At which biaxial strain in its plane does InGeBiTe4 (single layer) have a mean nearest-neighbour distance of 2.990 Å, within 0.001 Å? The calculations below, done with PBE in the unnamed plane-wave code, answer this. We can only run the calculations at -1, -0.5, 0, +0.5 and +1 %.

Starting at 0 % gives 2.995 Å. The value so far is too high. Since stretching a crystal usually moves its atoms apart, the next run was −0.5 %, which gave 2.990 Å. This lies within the tolerance of the target, which ends the search.